It is to be determined at which strain along [001] under uniaxial stress a mean nearest-neighbour distance of 2.5502 Å ± 0.0010 Å is obtained for FeCoNiPt (Pmmm). PBEsol calculations are run in Quantum ESPRESSO for this. Only the settings -1.6, -0.8, 0, +0.8 and +1.6 % can be used for the runs.

First, +0.8 % is tried. This gives 2.5366 Å. Too low a value is found, but one run does not show the direction. A second run at -0.8 % gives 2.5502 Å. The target of 2.5502 Å is reached within the tolerance. No further settings were tried.